**Finding the biaxial strain in the (11-20) plane that gives NiAuPdSn (P3m1) the wanted strain normal to the plane**

We want to find the biaxial strain in the (11-20) plane at which NiAuPdSn (P3m1) has a strain normal to the plane of 1.8 %, within 0.4 %. The runs are done with PBE in SIESTA 5.4.2. Keep in mind that calculations are available only at -2.4, -1.2, +1.2 and +2.4 %, so the answer has to be one of these settings.

A first run at −2.4 % gives 3.9 %.

So far the result is too high. Recall that a crystal that is stretched in a plane usually gets thinner across it. Following that, we try −1.2 % next and obtain 2.0 %.

That is within the tolerance, which ends the search after two runs.